**Finding the biaxial strain in the (001) plane at which SiCN2 (Pmn2_1) reaches a wanted density**

Here I determine the biaxial strain in the (001) plane at which SiCN2 (Pmn2_1) reaches a density of 3.08 g/cm³, within 0.01 g/cm³, by calculation with PBEsol in VASP 6.6.1. Only the following settings can be computed: 0, +1, +2 and +3 %.

At 0 % I obtain 3.16 g/cm³. So far the value is too high. From physics, stretching a crystal usually lowers its density. I therefore continue with +1 %, and the result is 3.12 g/cm³. From the last two points, a straight line gives roughly +2.0 %. The closest setting I can use is +2 %, and it gives 3.09 g/cm³. This is within the tolerance, so the search ends here after three runs.